The pressure required for a chosen volume per atom in Ga2TeSe (P-6m2)

In this exercise, the pressure is varied until the volume per atom of Ga2TeSe (P-6m2) equals 26.30 Å³ within 0.10 Å³. The values are calculated with PBEsol+D3 using SIESTA. Calculations are available only at the following settings: 0, 1, 2, 3 and 4 GPa.

Starting at 3 GPa, we obtain 25.14 Å³. We know from physics that pressure lowers the volume per atom. With the present value too low, the appropriate next setting is 2 GPa, and the calculation there gives 25.66 Å³. Drawing a straight line through the two most recent points, we expect the target at roughly 0.8 GPa. The closest setting we can use is 1 GPa. It gives 26.32 Å³. This agrees with the target within the tolerance, and the search concludes.